**Screening of crystals of four elements for a set minimum direct gap**

LDA calculations in Quantum ESPRESSO are run one candidate at a time to find which of 8 crystals of four elements has a minimum direct gap of 1.1 eV, within 0.1 eV. Relaxation of the structures had been done with rev-vdW-DF2 in advance. For every candidate, the mean atomic mass is known in advance:

```
candidate   structure  mean atomic mass (u)
Ge2BiSbTe5       P3m1                 123.8
BaSnPCl           R3m                  80.6
AlB5P2N4           Cm                  16.6
TiPbSeC           R3m                  86.5
AlGa2BN4         P3m1                  29.2
AlBCO            P3m1                  16.5
AlGa3B2N6        Amm2                  28.5
HgPbSeS           R3m                 129.7
```

Earlier results for crystals of four elements show that those with a higher mean atomic mass mostly have a smaller minimum direct gap, and this guides the choice.

First, TiPbSeC is calculated, giving 0.7 eV. Since the result is too low, BaSnPCl is chosen for its lower mean atomic mass (80.6 u). It gives 1.1 eV. This matches the target of 1.1 eV within the tolerance, and after two runs the crystal sought has been found.